Calculations with PET-OMat-S, performed in UPET 0.3.1, were used to establish at which biaxial strain in the (010) plane the mean nearest-neighbour distance of TiVO4 (Cmmm) came to 1.9686 Å within a tolerance of 0.0010 Å. No settings other than -0.5, 0, +0.5 and +1 % could be used for the runs.

The first run, at 0 %, gave 1.9606 Å. The current value was too low, and because stretching a crystal usually moves its atoms apart, the search turned to the side this implied. At +1 % the result was 1.9736 Å. From a linear estimate based on the last two runs, the target was expected at about +0.62 %. The next run, at +0.5 %, gave 1.9686 Å. As this was within the tolerance, the search stopped at that point.